**Finding the strain along [1-100] under uniaxial stress that gives Al2Ga2InN5 (R3m) a target volume per atom**

At what strain along [1-100] under uniaxial stress does the volume per atom of Al2Ga2InN5 (R3m) come to 11.92 Å³, within 0.01 Å³? To find out, we ran MACE-MPA-0+D3(BJ) calculations in MACE at several settings. The calculations can only be carried out at -1.5, 0, +1.5 and +3 %, so the answer has to come from among these settings.

The search begins at 0 %, where the value is 11.75 Å³. Our current value is too low. Physics points the way here: stretching a crystal usually gives it more volume. Following that, we moved to +1.5 % and obtained 11.83 Å³. The linear estimate from the last two runs is about +3.2 %. The closest setting we can use is +3 %, which yields 11.92 Å³. That is close enough to the target of 11.92 Å³, and no further runs are needed.